I look for an elastic constant C13 of 48.2 GPa, within 3.0 GPa, among 10 crystals that contain lead. Each candidate is calculated separately with MACE-MPA-0 in MACE.

The formation energy of every candidate is already known from earlier calculations. I list them here.

```
candidate      structure  formation energy (eV/atom)
BaPb5             P6/mmm                       −0.22
Ge2Sn5Pb3            R3m                        0.17
RhPb              P6/mmm                       −0.06
Li4ZnRh2Pb           R3m                       −0.30
NbPbAsO6            P312                       −1.92
Zr3Sn2Pb5O15         R3m                       −2.17
TaNbAl2Pb4O12     I4/mmm                       −2.29
GePbB2O6             R-3                       −2.10
Ge3PbTeSe3        P4/mmm                       −0.17
SnPb2Se3           P-3m1                       −0.53
```

Previous results for crystals that contain lead link formation energy and elastic constant C13. Those with a higher formation energy mostly have a lower elastic constant C13, and I choose on that basis.

TaNbAl2Pb4O12 comes first. It gives 114.4 GPa. That is above the target. Next is Li4ZnRh2Pb, with a higher formation energy of −0.30 eV/atom. Result: 35.5 GPa. A linear estimate gives a formation energy of about −0.62 eV/atom. Among the remaining candidates, SnPb2Se3 is closest with −0.53 eV/atom. It gives 36.0 GPa. That is below the target. Next is NbPbAsO6, with a lower formation energy of −1.92 eV/atom. Result: 48.0 GPa. That matches 48.2 GPa, so the search ends here.